Mean nearest-neighbour distance among crystals that contain tantalum

For 12 crystals that contain tantalum, the mean nearest-neighbour distance is calculated successively with rSCAN in VASP 6.6.1 until one is found with a value of 2.24 Å, within 0.03 Å.

For all candidates, the mean atomic mass is available beforehand and appears in the table that follows.

```
candidate     structure  mean atomic mass (u)
TaMoN2         P6_3/mmc                  76.2
TaNb3P4            Pmmm                  72.9
TaGa3        Cu3Au type                  97.5
TaNb2N3             R32                  68.1
TaGe               Cmmm                 126.8
TaO2F            P4/mmm                  58.0
ZrTa2C3          I4/mmm                  81.5
Ta2IrW          Heusler                 184.5
MgTaVO6              Cm                  39.1
TiTa               Cmmm                 114.4
TiTa3Si4          Pm-3m                  87.9
Ta4Fe4Bi3Sb       P-43m                 141.3
```

Prior results for crystals that contain tantalum suggest that the mean nearest-neighbour distance is mostly larger where the mean atomic mass is higher, and the search makes use of this relation.

The first candidate is TaO2F, and its mean nearest-neighbour distance comes out at 1.95 Å.

As the result is too low, TiTa3Si4 is chosen next, its mean atomic mass of 87.9 u being higher. It produces 2.56 Å.

The last two results, taken along a straight line, suggest a mean atomic mass near 72.2 u. Among those not yet calculated, TaNb3P4 comes closest at 72.9 u. Its result is 2.50 Å.

The value lies above the target. The next candidate is therefore TaNb2N3, with a lower mean atomic mass of 68.1 u, and its calculation yields 2.23 Å.

This crystal is therefore the one sought, and the search concludes.